**Strain along [001] under uniaxial stress as a control on the volume per atom of MgHgS2 (P-4m2)**

We want the volume per atom of MgHgS2 (P-4m2) at 24.241 Å³, within 0.007 Å³. Calculations with MS2 in GPAW tell us which strain along [001] under uniaxial stress achieves this. Runs are available at -3, -2, -1 and 0 % and at no other setting, so the answer must be one of these.

We start with −3 % and obtain 24.141 Å³. So far the result is too low. We know that stretching a crystal usually gives it more volume. This points us to −2 %, and the run there gives 24.193 Å³.

If we draw a straight line through the last two results, it hits the target near −1.1 %. At −1 %, the nearest setting, we obtain 24.243 Å³. This result meets the target within the tolerance, and the search ends.